## CdGeP2 (I-42d): finding the biaxial strain in the (001) plane that gives the wanted strain normal to the plane

Which biaxial strain in the (001) plane brings the strain normal to the plane of CdGeP2 (I-42d) to -0.614 %, give or take 0.100 %? The calculations below, done with PBE0 in the unnamed plane-wave code, settle it. As for the grid, it covers -1, -0.5, +0.5 and +1 % and nothing in between, since no other settings could be run.

First try: -0.5 %, which gives 0.564 %. So far the result is too high, and a crystal that is stretched in a plane usually gets thinner across it. That points to +0.5 %, and running it gave -0.570 %. That is within tolerance of the target, so the search stops here.